This search looks for the share of Al replaced by Ge at which SrAl4 (I4/mmm) reaches a lattice parameter c of 11.1691 Å, within 0.0100 Å. I ran the calculations with PBEsol in VASP. In this setup, runs are possible only at 0, 2.78, 5 and 12.5 %.

Starting point: 2.78 %, result 11.1312 Å.
With the value too low and only one run done, I chose 0 % as a probe. It gave 11.1972 Å.
I found no setting that gives 11.1691 Å within the tolerance. The settings 0 % and 2.78 % are adjacent, and their results lie on either side of the target without reaching it. Of the two, 0 % comes closest with 11.1972 Å. Interpolating linearly, the target would be reached at about 1.2 %.